Finding the pressure at which MgB2 (P6/mmm) has the wanted density

For MgB2 (P6/mmm), the task is to tune the pressure until the density is 2.93 g/cm³, within 0.02 g/cm³. Each setting is calculated with LDA in VASP. We can run the calculation at 0, 5, 10 and 20 GPa, but not at settings between these values.

The search begins at 0 GPa, with a result of 2.75 g/cm³.

Our current value was too low. Physics helps here: pressure raises the density. That fixes the side of the next setting, 5 GPa, and the run there gave 2.84 g/cm³.

From a linear estimate through the last two points, the target lies near 10.0 GPa. We ran the closest available setting, 10 GPa, and obtained 2.92 g/cm³.

That meets the target of 2.93 g/cm³ within the tolerance, which ends the search after three runs.